Searching crystals that contain barium for a chosen onset of strong absorption

This search goes through 10 crystals that contain barium to find one with an onset of strong absorption of 3.1 eV, within 0.1 eV. The onset of strong absorption is calculated with PBEsol in GPAW, one candidate at a time.

Since the minimum direct gap of each candidate was calculated earlier, we can list it right away:

| candidate | structure | minimum direct gap (eV) |
|---|---|---|
| Ba3SnO4 | Amm2 | 2.26 |
| BaSrSb2O6 | Cm | 1.70 |
| BaSrAs2O6 | Cm | 1.62 |
| Ba2BiSbO6 | R-3 | 2.75 |
| BaTi2PbO6 | P4mm | 2.06 |
| Ba3PbO4 | Amm2 | 2.34 |
| BaO | NiAs type | 2.38 |
| BaSrBi2O6 | Cm | 0.98 |
| BaSrP2O6 | Cm | 1.52 |
| Ba2TaBiO6 | C2/m | 2.39 |

Earlier results for crystals that contain barium show that those with a larger minimum direct gap mostly have a higher onset of strong absorption. We can use this to guide the choice.

First on the list is BaSrBi2O6, which gives an onset of strong absorption of 1.0 eV.

Because the result is too low, we choose BaO, whose minimum direct gap of 2.38 eV is larger. Its result is 3.6 eV.

A straight line through the last two results puts the target at a minimum direct gap of about 2.11 eV. Among the crystals left, BaTi2PbO6 comes nearest (2.06 eV), and it gives 3.0 eV.

This is the crystal we were looking for, so the search is finished.